# Finding the share of Se replaced by Te that gives TiSeS (P3m1) a chosen density of states near the Fermi level

We look for the share of Se replaced by Te at which TiSeS (P3m1) has a density of states near the Fermi level of 0.437 states/eV per atom. A result within 0.006 states/eV per atom of this counts as a match. All runs use LDA in SIESTA 5.4.2. These calculations did not relax the structures themselves. The structures had already been relaxed with PBE+D3(BJ). We cannot choose any setting we like here. The only ones we can run are 0, 25, 50, 75 and 100 %.

Our first calculation is at 75 %, and the result is 0.425 states/eV per atom. This is too low. From one run alone we cannot tell which way to move, so a second run is made at 100 %. It gives 0.441 states/eV per atom. Because this is within the tolerance, the search is finished after two runs. If we want exactly 0.437 states/eV per atom, interpolating between the runs gives a setting of about 93.8 %.